**How the biaxial strain in the (0001) plane can be chosen to give SiO2 (P3_121) a set isotopically pure lattice thermal conductivity at 300 K**

Our aim is to find the biaxial strain in the (0001) plane at which SiO2 (P3_121) has an isotopically pure lattice thermal conductivity at 300 K of 3.84 W/(m K), within 0.20 W/(m K). To this end we carry out a series of PET-OMAD-S calculations in UPET. We should keep in mind that runs are possible only at -2.4, -1.2, 0, +1.2 and +2.4 %.

The first run, at −1.2 %, gives 6.91 W/(m K). We are above the target and need a second point to see which way to go. At +1.2 % the calculation gives 4.83 W/(m K). Fitting a straight line to the last two points, we expect the target at about +2.3 %, so the next run is at +2.4 %, the nearest available setting. It yields 3.84 W/(m K). Since this is within the tolerance of the target, the search ends at this point.